### Strain along [001] under uniaxial stress at which Ge3SnSe3S (Pm) attains the wanted band gap

At which strain along [001] under uniaxial stress does the band gap of Ge3SnSe3S (Pm) come to 1.01 eV, within 0.01 eV? This is answered by HSE06@PBE calculations carried out in GPAW. Prior to these calculations, the structures had been relaxed with rev-vdW-DF2. Calculations can be carried out only at -1.5, 0, +1.5 and +3 %.

The calculation at 0 % yields 1.09 eV.

Since the result is too high and one run does not show the direction, +1.5 % is tried next. The result is 1.01 eV.

Since the target is reached within the tolerance, the search is complete.